This search looked for a formation energy of 0.07 eV/atom, within 0.01 eV/atom, among 9 crystals that contain antimony. The formation energy was computed candidate by candidate with PBEsol in GPAW. The table below gives the known mean atomic mass of every candidate.

```
candidate              mean atomic mass (u)
InSb (Cmcm)                             118
Al4InSb5 (Cm)                            83
AlGa2In3Sb6 (Cm)                        103
AgSbSe2 (R-3m)                           97
CdSb2 (P2_1/m)                          119
AlGa2Sb3 (P3m1)                          89
In4Sb2AsP (Pm)                          101
AuSb3 (P4/mmm)                          141
Al2Ga2In4SbAs7 (Amm2)                    81
```

For crystals that contain antimony, earlier results indicated that the formation energy was mostly higher when the mean atomic mass was higher. Candidates were picked on that basis. For InSb, the first candidate, the result was −0.02 eV/atom. Too low. A higher mean atomic mass was sought, and AuSb3, at 141 u, gave 0.08 eV/atom. This was the crystal sought, and the search for 0.07 eV/atom ended after two runs.